Finding the share of Cd replaced by Hg that gives YCd (CsCl type) a chosen density

Here the share of Cd replaced by Hg serves as the setting to be tuned. The goal is a density of 6.654 g/cm³ for YCd (CsCl type), within 0.200 g/cm³, as calculated with PBEsol in VASP. The available runs cover the settings 0, 25, 50, 75 and 100 %. No other setting can be run.

A first calculation is made at 75 %. It yields 8.981 g/cm³. This value is too high. A single run does not show which way to go, so a second run is made at 25 %. It gives 7.438 g/cm³. A larger step in the same direction is needed. The run at 0 % gives 6.666 g/cm³. The search is complete after three runs. At 0 %, the value is 6.666 g/cm³.